Which of these 11 crystals of space group I-4m2 has a band gap of 6.08 eV, within 0.10 eV? The band gap is calculated for one candidate at a time with SCAN in VASP.

Earlier calculations give the mean nearest-neighbour distance for each candidate:

| candidate | mean nearest-neighbour distance (Å) |
|---|---|
| SiPb | 2.868 |
| Al3Sb2As | 2.581 |
| KGaF4 | 1.943 |
| Al2InAs3 | 2.489 |
| SiSn | 2.772 |
| AlIn2P3 | 2.461 |
| Al2InSb3 | 2.700 |
| AlIn2Sb3 | 2.753 |
| ZrTiO4 | 1.984 |
| SiGe | 2.556 |
| Si5C | 2.164 |

In earlier results for crystals of space group I-4m2, the band gap was mostly smaller where the mean nearest-neighbour distance was larger. This helps decide which candidate to try.

1. We start with AlIn2P3 and get 1.75 eV.
2. That is below the target. A crystal with a smaller mean nearest-neighbour distance should help, so KGaF4 (1.943 Å) is next, giving 6.09 eV.

That matches 6.08 eV within the tolerance, so this is our crystal.